Among 10 crystals that contain lead, the one with a bulk modulus of 60 GPa, within 2 GPa, is sought. The bulk modulus is calculated with LDA in CP2K 2026.2 for one candidate at a time. Earlier calculations provide the mean nearest-neighbour distance for each candidate. These values are collected below.

| candidate | structure | mean nearest-neighbour distance (Å) |
|---|---|---|
| SnPb2TeS2 | C2/c | 2.8794 |
| SnPbSe2 | P4/mmm | 2.9725 |
| La2SnPbO6 | R-3 | 2.1538 |
| SnPb3S4 | Cmmm | 2.8739 |
| SnPb2TeS2 | C2/m | 2.8986 |
| CaPb3 | Cu3Au type | 3.3765 |
| Pb2SeS | Pmmn | 2.9173 |
| SiGePbC | P3m1 | 2.0933 |
| Ge5Pb | I-4m2 | 2.4793 |
| SnPb3Te3Se | P4/mmm | 3.0685 |

For crystals that contain lead, it is known from earlier results that a larger mean nearest-neighbour distance is mostly accompanied by a lower bulk modulus. This trend is used to select the next candidate. The search starts with SiGePbC, which gives 92 GPa. This result is above the target, so a crystal with a larger mean nearest-neighbour distance is taken next: SnPb3S4, whose mean nearest-neighbour distance is 2.8739 Å. It gives 65 GPa. A linear estimate from the last two results places the target near a mean nearest-neighbour distance of 3.0185 Å. The closest remaining candidate is SnPbSe2, at 2.9725 Å, which yields 61 GPa. This crystal is therefore accepted as the one looked for, and the search is concluded.